Which biaxial strain in the (10-10) plane gives InAs (wurtzite) a mean nearest-neighbour distance of 2.6348 Å, within 0.0006 Å? Runs with PBEsol in GPAW settle it. Runs are possible only at the following settings: -0.8, 0, +0.8 and +1.6 %.

First run: 0 %, result 2.6296 Å.

The value so far is too low. Since stretching a crystal usually moves its atoms apart, the next setting is +0.8 %. It gives 2.6329 Å.

By a straight line through the last two points, the target lies at about +1.26 %. +1.6 % is the nearest setting and gives 2.6359 Å.

The search ends without a match. The target of 2.6348 Å falls between the results for +0.8 % and +1.6 %, which are adjacent settings, and both miss the tolerance. +1.6 % comes closest at 2.6359 Å. Linear interpolation puts the target near +1.31 %.